Finding the strain along [111] under uniaxial stress at which Si3SnC4 (P-43m) reaches a set density

At which strain along [111] under uniaxial stress does the density of Si3SnC4 (P-43m) reach 4.54 g/cm³, within 0.01 g/cm³? I answer this with PBE+D3 calculations in CP2K 2026.2. In this workflow I am limited to the settings -3.6, -2.4, -1.2 and 0 %.

At 0 %, the first calculation yields 4.46 g/cm³. The value so far is too low. Since stretching a crystal usually lowers its density, I moved to -2.4 %, which gave 4.54 g/cm³. With that, the target is met and no further runs are needed.